## Screening films that contain copper for a target surface energy

Which of 9 films that contain copper reaches a surface energy of 2.35 J/m², within 0.06 J/m²? Candidates are calculated one after another with LDA in the unnamed plane-wave code. Earlier calculations give the mean nearest-neighbour distance for each candidate:

| candidate | crystal structure | film | mean nearest-neighbour distance (Å) |
|---|---|---|---|
| Cu4Pt(10-11) | R-3m | 6.7 Å | 2.430 |
| Al2CoCu(010) | Cmmm | 5.6 Å | 2.362 |
| CuRhF8(100) | Imm2 | 6.2 Å | 1.788 |
| Cu2SnS3(010) | Cc | 16.9 Å | 2.255 |
| Al6CuIrMo(100) | I4mm | 4.0 Å | 2.428 |
| NiCu3(11-20) | R-3m | 6.2 Å | 2.381 |
| NiCu2(110) | fluorite | 11.3 Å | 2.294 |
| NiCu(110) | P4/mmm | 6.9 Å | 2.395 |
| Cu3Pt(100) | P2/m | 8.4 Å | 2.440 |

The choice is guided by earlier results for films that contain copper: where the mean nearest-neighbour distance is larger, the surface energy is mostly higher as well. Starting with Cu2SnS3(010), the calculated surface energy is 0.63 J/m². Cu3Pt(100) follows, chosen for its larger mean nearest-neighbour distance of 2.440 Å. Result: 2.34 J/m². That meets the target within the tolerance. This crystal is the one sought, and the search ends here.